At which biaxial strain in the (11-20) plane does the mean nearest-neighbour distance of GeSnTe2 (R-3m) reach 2.955 Å, within 0.004 Å? PBEsol calculations in the unnamed plane-wave code answer this. Calculations are limited to the settings -2, -1, 0, +1 and +2 %.

Starting point: 0 %, giving 3.013 Å.

The value so far is too high. Since stretching a crystal usually moves its atoms apart, the next setting is -2 %, which gives 2.953 Å.

The result is close enough to 2.955 Å, and the search ends here.